**Finding the pressure that gives LiCu2Si (Heusler) the wanted change in volume per atom**

The question is simple to state: what pressure gives LiCu2Si (Heusler) a change in volume per atom of −10.3 %, to within 0.4 %? Calculations with PET-OMAD-S in UPET 0.3.1 provide the answer. For this question, I am limited to 5, 10, 15 and 20 GPa.

I begin at 20 GPa, which gives −12.6 %. My first run used a setting at the end of the range, and its value came out too low. Only settings on one side remain, so I try 10 GPa next, which gives −7.5 %. From the last two runs, a straight line suggests about 15.5 GPa. I take 15 GPa, the nearest available setting, which gives −10.3 %. With −10.3 % at 15 GPa, the target of −10.3 % is met after three runs.